A crystal with an effective electron mass of 0.29 mₑ, within 0.03 mₑ, is sought among 13 crystals that contain iodine. One candidate at a time is calculated with rev-vdW-DF2 in CP2K. The table below gives the minimum direct gap of each candidate. All values come from earlier calculations.

```
candidate           minimum direct gap (eV)
SrIF (P4/nmm)                         4.243
K3BaSe2I (P4/mmm)                     0.587
SnPbI2Br2 (Pm)                        1.858
Ag2PbSbI (P3m1)                       0.745
Hg2IF (I4mm)                          2.361
ZrIN (R-3m)                           1.806
BaIF (P4/nmm)                         3.942
SrCaAsI (Pmm2)                        0.964
HgSbI2N (Amm2)                        1.467
SbSI (Pnma)                           1.608
PbIF (P4/nmm)                         1.794
Ag2PbPI (P3m1)                        0.840
Rb2Sr2I3Cl3 (Pmmm)                    3.480
```

We rely on a trend found in earlier results for crystals that contain iodine. A larger minimum direct gap there mostly comes with a larger effective electron mass. This trend informs which candidate to try.

1. Candidate 1 is SnPbI2Br2. Its effective electron mass is 0.42 mₑ.
2. Since the value is too high, HgSbI2N is taken next for its smaller minimum direct gap of 1.467 eV. The result is 1.08 mₑ.
3. HgSbI2N does not follow the rule of thumb, as its result moved away from the target. Other factors besides the minimum direct gap play a role. Since the value is too high, K3BaSe2I is taken next for its smaller minimum direct gap of 0.587 eV. The result is 0.29 mₑ.

This crystal is the one that was sought. Its value matches the target of 0.29 mₑ within the tolerance.